# Searching crystals that contain lead for a target density

We search 15 crystals that contain lead for a density of 6.675 g/cm³, within 0.200 g/cm³, calculating one candidate at a time with PET-OMAD-S in UPET 0.3.1.

Below, the mean atomic mass is listed for each candidate. These values are already known.

```
candidate   structure  mean atomic mass (u)
Pb4Se3S          Imma                 137.2
AgPb3      Cu3Au type                 182.4
SiGe2PbN4         I-4                  54.6
CuSn2Pb2         Ccc2                 143.1
Cd5PbSe6         P3m1                 103.6
CdPbSe2        P6_3mc                 119.4
PbTiO3           P4mm                  60.6
LiBe2GePb      P4/nmm                  61.0
Ba2TiPbO6        Amm2                  62.6
LiPb        CsCl type                 107.1
Lu3PbC          Pm-3m                 148.8
Pb5Se2S3         R-3m                 129.0
Zn2Pb        P6_3/mmc                 112.7
MgPbSe2        P6_3mc                  97.4
Si5GePb2           Cm                  78.4
```

Previous work on crystals that contain lead shows that their mean atomic masses and densities mostly increase together, which guides the selection.

For Cd5PbSe6, calculated first, the result is 5.800 g/cm³.

Since the value falls short of the target, CdPbSe2 follows, with a higher mean atomic mass of 119.4 u. It yields 6.715 g/cm³.

CdPbSe2 meets the target with 6.715 g/cm³, after two runs.